Which of 9 crystals of three elements has an effective electron mass of 0.269 mₑ, within 0.030 mₑ? I calculated the effective electron mass for one candidate at a time, using LAK in VASP. These values rest on structures relaxed with r2SCAN. The minimum direct gap for each candidate, from earlier calculations:

| candidate | structure | minimum direct gap (eV) |
|---|---|---|
| GaBP2 | R3m | 1.83 |
| Zr3HfO8 | Amm2 | 4.90 |
| Sr2I2O | Cmmm | 3.31 |
| Ba2CdO3 | Pnma | 2.80 |
| ZrSi2O6 | C222 | 5.38 |
| ZnSnN2 | P2_1/c | 0.76 |
| Cd4CCl4 | I4/mmm | 1.57 |
| In8As5P3 | Pm | 0.87 |
| ZrHf3O8 | Immm | 4.40 |

Earlier results for crystals of three elements show that those with a larger minimum direct gap mostly have a larger effective electron mass. I used this to choose the candidates.

The search begins with GaBP2, whose effective electron mass is 0.326 mₑ. Above the target. In8As5P3 has a smaller minimum direct gap, 0.87 eV, and gives 0.061 mₑ. A linear estimate through the last two results puts the minimum direct gap at about 1.62 eV. The nearest remaining crystal, Cd4CCl4 at 1.57 eV, gives 0.180 mₑ. The search is done and did not find the crystal. Judging from the rule and the three runs made, it should have a minimum direct gap between 1.57 eV and 1.83 eV, and none of the candidates not yet tried lies between those values. Of what was computed, GaBP2 came closest at 0.326 mₑ.